Selecting from crystals that contain hafnium by mean nearest-neighbour distance

Target: a mean nearest-neighbour distance of 2.449 Å, tolerance 0.020 Å, among 13 crystals that contain hafnium. The calculations use LDA in GPAW and treat one candidate at a time.

Already known for each candidate is the mean atomic mass, listed here:

```json
[
  {"candidate": "HfTeSe", "structure": "P3m1", "mean atomic mass (u)": 128},
  {"candidate": "Hf2NbMoN4", "structure": "P3m1", "mean atomic mass (u)": 75},
  {"candidate": "HfSiC2", "structure": "Cm", "mean atomic mass (u)": 58},
  {"candidate": "HfMoN2", "structure": "P-6m2", "mean atomic mass (u)": 76},
  {"candidate": "HfNb3CN3", "structure": "Pm-3m", "mean atomic mass (u)": 64},
  {"candidate": "ZrHfB2", "structure": "P4/mmm", "mean atomic mass (u)": 73},
  {"candidate": "HfCo2Si", "structure": "P4/mmm", "mean atomic mass (u)": 81},
  {"candidate": "ZrHf3O8", "structure": "C2/m", "mean atomic mass (u)": 63},
  {"candidate": "HfTi3CN3", "structure": "Pm-3m", "mean atomic mass (u)": 47},
  {"candidate": "HfTiO4", "structure": "Cmmm", "mean atomic mass (u)": 48},
  {"candidate": "ZrHfC2", "structure": "P-6m2", "mean atomic mass (u)": 73},
  {"candidate": "HfTiO4", "structure": "I-4m2", "mean atomic mass (u)": 48},
  {"candidate": "ZrHfGe2O8", "structure": "I-4m2", "mean atomic mass (u)": 45}
]
```

The choice follows a trend seen in earlier results for crystals that contain hafnium. Those with a higher mean atomic mass mostly have a larger mean nearest-neighbour distance.

The first calculation treats HfTeSe and yields 2.699 Å.

The result exceeds the target. We move to a lower mean atomic mass and pick HfMoN2 (76 u), which gives 2.172 Å.

The result stays under the target. The next candidate, HfCo2Si, has a higher mean atomic mass (81 u) and gives 2.443 Å.

This is the crystal sought. The search takes three runs in all.